Among 13 crystals of three elements, we seek one with an effective electron mass of 0.16 mₑ ± 0.03 mₑ, computing candidates in turn with PW91 using SIESTA.

Earlier calculations give the band gap of each candidate:

```
candidate  structure  band gap (eV)
GeSe4C            Cc          1.089
ScGaAs2         P3m1          0.737
Pb2SO5          C2/m          2.950
Si3SnO8           C2          3.091
Si2GeO6           C2          4.298
CsAgCl2        P-3m1          2.726
ZnIn2Se4        Aem2          0.876
Na3ClO         Pm-3m          2.119
LiBiTe2         R-3m          1.085
KAgBr2         P-3m1          2.365
Mg3CdO4         P3m1          1.203
KAgCl2         P-3m1          2.755
Zn6SeS5         P3m1          1.742
```

Guided by earlier results, in which crystals of three elements with a larger band gap mostly show a larger effective electron mass, the search proceeds accordingly.

First, Si2GeO6 is calculated: 0.57 mₑ. This is too high, so a crystal with a smaller band gap follows: Pb2SO5 (2.950 eV), giving 0.57 mₑ. The value is too high. Zn6SeS5, with a smaller band gap (1.742 eV), gives 0.16 mₑ. This crystal fulfils the requirement, and the search is complete after three runs.